The question is which of 14 crystals that contain nitrogen has a formation energy of -0.51 eV/atom, within 0.09 eV/atom. We calculate the formation energy one candidate at a time, with revTPSS in VASP. From earlier calculations we already know the mean nearest-neighbour distance of every candidate. They are collected here.

```
candidate    structure  mean nearest-neighbour distance (Å)
CdGeN2            R-3m                                 1.88
YAl2InN4          Cmmm                                 2.24
CdCN2             R-3m                                 1.52
Al2GaBN4         I-42m                                 1.73
Ga2AsN            P3m1                                 2.10
GaN           wurtzite                                 1.95
ZrHf3N4          Pm-3m                                 2.26
HfTiCN             R3m                                 2.20
ScAlN2            P3m1                                 1.95
Zr2NbCN2         P-3m1                                 2.27
NbN        zinc blende                                 2.07
Y2AlIn3N6           Cm                                 2.21
TiVCN              R3m                                 2.08
B2SbN             P3m1                                 1.78
```

For crystals that contain nitrogen, earlier results suggest that where the mean nearest-neighbour distance is larger, the formation energy is mostly lower. That points us toward the next candidate.

For Zr2NbCN2, the first candidate, the formation energy is -1.35 eV/atom.

Too low. The next candidate, NbN, has a smaller mean nearest-neighbour distance of 2.07 Å and gives -0.54 eV/atom.

This is the crystal we were looking for, and the search ends here.